Target: a band gap of 2.52 eV within 0.20 eV, among 14 crystals of space group Cm that contain nitrogen. Each candidate was calculated individually with r2SCAN using VASP. All crystal structures were relaxed beforehand with PBE.

The following table lists the known mean atomic mass of each candidate.

| candidate | mean atomic mass (u) |
|---|---|
| LiCNO | 12.2 |
| NaLiSi2Ge2N6 | 26.3 |
| Sc2AlGa3N6 | 34.2 |
| YAl2Ga3N6 | 36.3 |
| Y2GaInN4 | 52.3 |
| B2PN | 16.7 |
| GaInSbN | 80.1 |
| ScBN2 | 20.9 |
| NaAgN2O4 | 27.9 |
| ScAl3N4 | 22.7 |
| ZrTi2V2N5 | 35.9 |
| AlIn3P2N2 | 57.7 |
| Sc2AlIn2BN6 | 36.8 |
| InBSbN | 65.3 |

Earlier results for crystals of space group Cm that contain nitrogen show that those with a higher mean atomic mass mostly have a smaller band gap. This trend guided the choice of candidates.

First, Y2GaInN4 was calculated. The result is 1.21 eV. The result is too low. The next candidate, YAl2Ga3N6, has a lower mean atomic mass (36.3 u) and gives 2.41 eV. With this result within the tolerance, the search is complete. It required two runs.